This example searches among 9 crystals of space group R3m that contain arsenic. The goal is a band gap of 1.284 eV, within 0.050 eV. Each run calculates one candidate with PBE+D3(BJ) in Quantum ESPRESSO. All structures were first relaxed. This was done with PBEsol.

The mean atomic mass of each candidate is already known. It is listed below.

| candidate | mean atomic mass (u) |
|---|---|
| Al4GaAs5 | 55.23 |
| Al2AsP | 39.96 |
| MgHgAsBr | 94.93 |
| Al4As3P | 45.46 |
| AlGaSbAs | 73.35 |
| ZnCdAsI | 94.90 |
| Al3In2As5 | 68.52 |
| GaInAs2 | 83.60 |
| AlGaIn2As4 | 78.25 |

What do earlier results tell us? For crystals of space group R3m that contain arsenic, the band gap is mostly smaller when the mean atomic mass is higher. We pick candidates with this in mind.

For MgHgAsBr, the first candidate, we get 0.000 eV. Too low. We move to a lower mean atomic mass and choose Al4GaAs5 (55.23 u). This gives 1.283 eV. This crystal meets the target of 1.284 eV. We stop after two runs.